Which of 9 point defects in crystals that contain selenium has a change in volume per atom of −1.14 %, within 0.10 %? To find out, we run PET-OMat-S calculations in UPET, one candidate per run.

The table below lists the distance to the site's neighbours of each candidate, known from earlier calculations.

\begin{tabular}{lrrr}
\hline
candidate & crystal structure & defect & mean distance to neighbours (Å) \\
\hline
Ca4Sb2Se & P-6m2 & 25\% Sn & 3.11 \\
GeSeS & Cc & 25\% Ga & 2.38 \\
ZnCd3Se4 & P-43m & As-doped, cell of 32 atoms & 2.55 \\
GeSb2Te2Se2 & R-3m & Br-doped, cell of 28 atoms & 3.27 \\
Cu2ZnSnSe4 & I-4 & As-doped, cell of 40 atoms & 2.59 \\
Zn3HgSeS3 & P3m1 & Li-doped, cell of 32 atoms & 2.43 \\
PbSe & rock salt & Gd-doped, cell of 32 atoms & 2.97 \\
Cd2SeS & P-4m2 & 6.25\% Mn & 2.49 \\
Zr2Hf2Si4Se3S & I4mm & As-doped, cell of 48 atoms & 2.71 \\
\hline
\end{tabular}

Here is what guides the choice: among point defects in crystals that contain selenium, a larger distance to the site's neighbours mostly goes with a larger change in volume per atom, going by earlier results. The first candidate is Li-doped Zn3HgSeS3, and it gives −2.49 %. The result lies below the target. The next candidate therefore has a larger distance to the site's neighbours, namely As-doped Cu2ZnSnSe4 at 2.59 Å, and gives −0.51 %. Taking a straight line through the last two results, the target lands at a distance to the site's neighbours near 2.54 Å, so we try As-doped ZnCd3Se4, at 2.55 Å, and get 0.18 %. Here the rule of thumb fails, since As-doped ZnCd3Se4 ends up further from the target, so something besides the distance to the site's neighbours plays a part. Since the value is too high, the search turns to a smaller distance to the site's neighbours, choosing Cd2SeS with 6.25% Mn (2.49 Å). It gives −1.07 %. That matches −1.14 %, so the search ends here after four runs.